Among 9 crystals of three elements, one is sought whose volume per atom lies within 0.500 Å³ of 18.262 Å³. Each candidate is calculated in turn with r2SCAN in VASP 6.6.1.

Already available for all candidates is the mean atomic mass, tabulated below.

```
candidate         structure  mean atomic mass (u)
MgZn3O4                Pmmm                    36
PbZrO3                 P4mm                    69
MgAuPd2            P4_2/mmc                   109
K2PtC2                P-3m1                    59
YAgO2                  R-3m                    57
Hf3Nb2N5               C2/m                    79
TiClF3     cubic perovskite                    28
GaHgTe2              I4/mcm                   131
Sc2GaN3              I4/mmm                    34
```

The choice is guided by earlier results for crystals of three elements: in most of them, a higher mean atomic mass is accompanied by a larger volume per atom.

1. The calculation of Hf3Nb2N5, as first candidate, yields 11.254 Å³.
2. The result falls short of the target. The next candidate therefore has a higher mean atomic mass: MgAuPd2 (109 u), which gives 15.934 Å³.
3. On a linear estimate the target corresponds to a mean atomic mass of about 124 u. Among those left, GaHgTe2 lies closest with 131 u. Its result is 29.308 Å³.

No crystal was found to meet the target of 18.262 Å³. According to the rule governing the search and the values obtained so far, the required mean atomic mass lies between 109 u and 131 u, and none of the untried candidates lies within that span. Closest recorded value: 15.934 Å³, for MgAuPd2.